The aim was to identify which of 9 crystals that contain scandium had a formation energy of -3.3112 eV/atom within 0.1000 eV/atom. Candidates were calculated one after the other with MACE-MPA-0 in MACE.

The following table lists the candidates together with their mean nearest-neighbour distance, taken from earlier calculations.

```
candidate     structure  mean nearest-neighbour distance (Å)
ScNiPtSi2          I4mm                                2.430
ScAl2CNO           R-3m                                1.973
KScHf2O6           Pmm2                                2.079
ScAlN2         I4_1/amd                                2.044
YScO3              P3m1                                2.169
ScGaAgPt          F-43m                                2.811
ScAlO3              R-3                                1.935
MgScGa     half-Heusler                                2.810
Lu2ScAlO6           R-3                                2.003
```

Previous results on crystals that contain scandium showed the mean nearest-neighbour distance and the formation energy mostly rising together, those with a larger mean nearest-neighbour distance having a higher formation energy. This guided the search.

The first candidate was ScNiPtSi2, with a calculated formation energy of -0.7713 eV/atom. This result was too high, so a crystal with a smaller mean nearest-neighbour distance was taken next: ScAlO3, with 1.935 Å, gave -3.3723 eV/atom. This crystal was therefore identified as the one sought, and the search ended after two runs.